**Search over share of Se replaced by Te for a target lattice parameter c in Zn2CdSe3 (P3m1)**

At what share of Se replaced by Te does the lattice parameter c of Zn2CdSe3 (P3m1) come to 10.3284 Å, within 0.0400 Å? To answer this, we carried out PET-OMat-S+D3(BJ) calculations with UPET. Only the settings 0, 33.3, 66.7 and 100 % are accessible in these calculations.

At 0 %, the first calculation yields 10.1443 Å. Because the first run was made at an extreme setting and its value came out too low, the search can move in one direction only. With 66.7 %, the result is 10.6398 Å.

The linear estimate based on the last two runs is about 25 %. At 33.3 %, the nearest setting available, the result is 10.3508 Å. This value is close enough to the target of 10.3284 Å, and no further runs are needed.